## A target net spin moment per atom among films with (001) faces that contain iron

We searched 9 films with (001) faces that contain iron for a net spin moment per atom of 2.37 μB (tolerance 0.05 μB), calculating one candidate after another with PBE in GPAW 26.7.0. The geometries used here come from an earlier relaxation with PBEsol. From earlier calculations, the candidates have the following densities of states near the Fermi level:

```
candidate        crystal structure                     film  DOS within 0.2 eV of the Fermi level (states/eV per atom)
FeF2(001)                   rutile                    4.2 Å                                                      0.366
FeCo4(001)                    C2/m                    5.3 Å                                                      1.151
Fe3NiPt(001)                     –  13 Å, Pt at the surface                                                      0.845
MnAl2FeSn2(001)              P-4m2                    6.0 Å                                                      0.796
Fe(001)                        bcc                   11.2 Å                                                      1.279
Fe3Ni2(001)                      –  13 Å, Ni at the surface                                                      0.921
FeGe(001)                    P2_13                    9.2 Å                                                      0.955
FeB(001)                      Cmcm                    7.4 Å                                                      0.786
FeCo2Pt(001)                     –   9 Å, Fe at the surface                                                      0.975
```

Among earlier results for films with (001) faces that contain iron, those with a higher density of states near the Fermi level mostly have a larger net spin moment per atom, which guides the choice here.

1. First up is Fe3Ni2(001): its net spin moment per atom comes out at 1.82 μB.
2. Below the target, hence a higher density of states near the Fermi level: FeCo4(001), with 1.151 states/eV per atom, gives 1.91 μB.
3. The result is below the target, so we moved to Fe(001), whose density of states near the Fermi level is higher at 1.279 states/eV per atom. It gives 2.34 μB.

That identifies the crystal sought, and no further candidates are needed.